**Search over biaxial strain in the (0001) plane for a target mean nearest-neighbour distance in ScGaO3 (R32)**

Our aim was to locate the biaxial strain in the (0001) plane at which ScGaO3 (R32) has a mean nearest-neighbour distance of 2.0435 Å, allowing a deviation of 0.0030 Å, and we did this through a series of PBE calculations in VASP. Only the settings -2.4, -1.2, 0, +1.2 and +2.4 % were available for runs, and no values between them have been computed.

The first run, at 0 %, gave 2.0157 Å.

The value obtained so far was too low, and since stretching a crystal usually moves its atoms apart, the search moved to +2.4 %, which gave 2.0433 Å. This lies within the tolerance, so the search ended here after two runs.